Which of 8 crystals with the half-Heusler structure has a lattice parameter a of 6.2422 Å, within 0.0400 Å? We calculate the lattice parameter a for one candidate at a time with r2SCAN+D3(BJ) in the unnamed code.

The mean atomic mass is already known for each candidate and is listed below.

| candidate | mean atomic mass (u) |
|---|---|
| CeSO | 62.73 |
| CeTeO | 94.57 |
| LiMgBi | 80.08 |
| LiZnP | 34.43 |
| LiCuS | 34.18 |
| CeSeO | 78.36 |
| MgCuBi | 98.94 |
| MgHgBi | 144.62 |

Earlier results for crystals with the half-Heusler structure show that those with a higher mean atomic mass mostly have a larger lattice parameter a, which helps guide the choice here.

First up is LiMgBi, which gives 6.4394 Å. That is too high, so we turn to a crystal with a lower mean atomic mass: CeSO, whose mean atomic mass is 62.73 u. It gives 6.0594 Å. The last two results, joined by a straight line, suggest a mean atomic mass of about 71.08 u. The closest remaining match is CeSeO, with 78.36 u, giving 6.2675 Å. This crystal fits the target of 6.2422 Å, which ends the search.